**Selecting one of the crystals that contain arsenic by its maximum zone-centre phonon frequency without LO shift**

Which of 16 crystals that contain arsenic has a maximum zone-centre phonon frequency without LO shift of 160.8 cm⁻¹, within 20.0 cm⁻¹? We calculate the maximum zone-centre phonon frequency without LO shift with PBE in VASP, one candidate at a time. Known in advance: the mean atomic mass of each candidate. Here it is:

```
candidate,structure,mean atomic mass (u)
ZnSnAsP,Pmm2,72.50
AlGa3Sb2As2,P3m1,78.69
TaAs2,I4/mmm,110.26
In4As2PN,Pm,81.76
LiAsO2,R-3m,28.46
In5As4P,R3m,90.48
PtGeAs,half-Heusler,114.21
KAsF6,R-3,28.50
Ga2In3As4P,R3m,81.46
CaMg2As2,P-3m1,47.71
Al3As2P,I-4m2,43.63
Na6BiAs,P-6m2,52.73
Al2In2SbAs2P,C2,73.27
Al2In3SbAs4,R3m,81.99
Mg2AsCl,R3m,39.75
Al2GaAsN2,P3m1,37.77
```

Among crystals that contain arsenic, earlier results link mean atomic mass and maximum zone-centre phonon frequency without LO shift: those with a higher mean atomic mass mostly have a lower maximum zone-centre phonon frequency without LO shift. This helps us pick.

We calculate Na6BiAs first. It gives 199.2 cm⁻¹.

Above the target. Next candidate: ZnSnAsP, with a higher mean atomic mass of 72.50 u. Result: 299.6 cm⁻¹.

The result for ZnSnAsP moved away from the target. This goes against the rule of thumb. So mean atomic mass is not all that counts. The search goes on. Since the result is too high, we choose a crystal with a higher mean atomic mass. This is In5As4P, at 90.48 u. Its result is 296.1 cm⁻¹.

This is too high. So the next crystal should have a higher mean atomic mass. We take PtGeAs, with mean atomic mass 114.21 u. It gives 153.4 cm⁻¹.

This crystal meets the target of 160.8 cm⁻¹. The search ends after four runs.